The task is to find the biaxial strain in the (010) plane at which WMo4As3P2 (Cm) has an in-plane stress of -8.418 GPa. A result within 0.800 GPa counts. We use PBE in VASP 6.6.1. Keep in mind that we cannot pick any setting we like. Runs exist for -2, -1, +1 and +2 % and nothing else.

Run one, at +2 %, gives 7.602 GPa. So far the value is too high. Since more stretching needs more tensile stress, the search moves to +1 %. That run gives 3.887 GPa. From a straight line through the last two results, we expect the target near -2.3 %. The nearest setting on offer is -2 %. There we get -7.986 GPa. That meets the tolerance. No further runs are needed.